### The Debye temperature of crystals that contain titanium: locating a target value

Among 16 crystals that contain titanium, one is to be found whose Debye temperature equals 661 K within a tolerance of 20 K. The candidates are calculated one after another, with PET-OMAD-S in UPET.

For all candidates, the mean atomic mass is known in advance. The values are as follows.

| candidate | structure | mean atomic mass (u) |
|---|---|---|
| ZrTiV2Si4 | Pm | 44.16 |
| Ti2SiGe | C2/m | 49.11 |
| HfTiSi4 | Amm2 | 56.45 |
| TiNbCu6 | Pmm2 | 65.26 |
| TiMo3N4 | P-6m2 | 48.97 |
| Ti4Ta3VC8 | C2/m | 55.08 |
| Ti2WSi2Ge4 | C2 | 69.58 |
| TiZn3 | Cu3Au type | 61.00 |
| Ti2AlB6 | R-3m | 20.84 |
| Ti4Mo3N7 | C2/m | 41.24 |
| Hf2Ti2VN5 | R-3m | 57.37 |
| HfTiWC3 | P3m1 | 74.37 |
| HfTi2V3N6 | C2/m | 42.59 |
| TiVB2 | Amm2 | 30.11 |
| Ti2NbAl5 | P4/mmm | 40.44 |
| TiMo7 | P2/m | 89.94 |

Earlier results for crystals that contain titanium show a tendency for a higher mean atomic mass to go with a lower Debye temperature, and this tendency guides the search.

The first candidate is TiMo3N4, and its Debye temperature is found to be 763 K. As the result is too high, Hf2Ti2VN5 is taken next, its mean atomic mass of 57.37 u being higher. The calculation gives 609 K. From a linear estimate based on the last two results, the target should be met at a mean atomic mass near 54.53 u. The closest candidate left is Ti4Ta3VC8, with 55.08 u, for which 652 K is obtained. This crystal is therefore the one sought, and the search is ended.